Which of the crystals that contain tungsten has the formation energy we need

The question for this entry: which of 12 crystals that contain tungsten has a formation energy of -0.828 eV/atom, within 0.080 eV/atom? We calculate the formation energy with LDA in SIESTA, one candidate at a time. For each candidate, the mean nearest-neighbour distance is known from earlier calculations and is given in the following table.

```
candidate         mean nearest-neighbour distance (Å)
TaCr2W2 (I4/mmm)                                2.604
TaW (Cmmm)                                      2.740
WMoSb2I2 (P-6m2)                                2.777
WS2 (CdI2 type)                                 2.406
NbW (Cmmm)                                      2.755
WMoS4 (Cm)                                      2.389
WMoSi2Ge2 (Amm2)                                2.614
TaWO4 (Pmmm)                                    1.975
WSnS4 (P2_1/m)                                  2.472
WC3O8 (C2)                                      1.432
WMo2 (P-3m1)                                    2.705
WGeO4 (P4/mmm)                                  2.082
```

For crystals that contain tungsten, earlier results show a formation energy that is mostly higher where the mean nearest-neighbour distance is larger. We let this guide which candidate to try.

Our first calculation is for WGeO4: -1.906 eV/atom. Since we fell short, we look for a larger mean nearest-neighbour distance. WMoSi2Ge2, at 2.614 Å, gives -0.274 eV/atom. The linear estimate says a mean nearest-neighbour distance of about 2.433 Å. We pick WS2, whose mean nearest-neighbour distance of 2.406 Å is the closest available, and obtain -0.814 eV/atom. That is within the tolerance, so this is the crystal we were looking for.